A scan over the biaxial strain in the (10-10) plane to reach a wanted density for FePd (R-3m)

Our aim is a density of 10.15 g/cm³ for FePd (R-3m), within 0.02 g/cm³. The setting to vary is the biaxial strain in the (10-10) plane, and each run is an MEAM calculation in LAMMPS. Runs can be done at -3, -2, -1 and 0 %, but not at any setting in between or beyond.

A first calculation at 0 % yields 9.84 g/cm³. The value we have is too low, and we know that stretching a crystal usually lowers its density. That points us to -2 %. This run gives 10.05 g/cm³. A linear estimate from the last two runs points to about -3.0 %. We use -3 %, the nearest setting we can run, and obtain 10.15 g/cm³. The run at -3 % gives 10.15 g/cm³, which meets the target, so we stop after three runs.